### How we set the maximum zone-centre vibration frequency of AlAgTe2 (P3m1) by changing the share of Ag replaced by Li

We used VASP with PBEsol to work out which share of Ag replaced by Li gave AlAgTe2 (P3m1) a maximum zone-centre vibration frequency of 340 cm⁻¹, allowing 4 cm⁻¹ either way. Only the settings 0, 33.3, 66.7 and 100 % are admissible for the calculations.

To begin with we ran at 66.7 %, and the result was 351 cm⁻¹. The value was above the target, but a single point did not show the direction, so we tried 33.3 % next and got 339 cm⁻¹. That landed within the tolerance, which ended the search.